## Searching over the share of Zr replaced by Sn for a wanted volume per atom of Ba2SrZr3O9 (P-3m1)

Here we search for the share of Zr replaced by Sn that gives Ba2SrZr3O9 (P-3m1) a volume per atom of 14.912 Å³, to within 0.040 Å³. The calculations are done with MACE-MPA-0, using MACE. To answer this, we work with a short list of settings: 0, 33.3, 66.7 and 100 %. No other settings can be used for the runs.

As a starting point we choose 66.7 %, and the calculation gives 14.652 Å³. The result is lower than we want, but one run cannot tell us the direction to take. We therefore make a second run at 33.3 %, which gives 14.908 Å³. This is close enough to the target of 14.912 Å³, so the search ends after two runs.